# Setting biaxial strain in the (001) plane to reach a given density in Ni2Pd2Si3Ge (Pm)

Task: find the biaxial strain in the (001) plane at which the density of Ni2Pd2Si3Ge (Pm) reaches 7.364 g/cm³, within 0.007 g/cm³. Calculations with MACE-MPA-0 in MACE 0.3.16. Runs are available only at -0.75, 0, +0.75 and +1.5 %.

Start at 0 %. Result: 7.312 g/cm³. Because stretching a crystal usually lowers its density, a value that is too low calls for a step toward -0.75 %. Run at -0.75 %: 7.362 g/cm³. The result is close enough to 7.364 g/cm³. Search ends.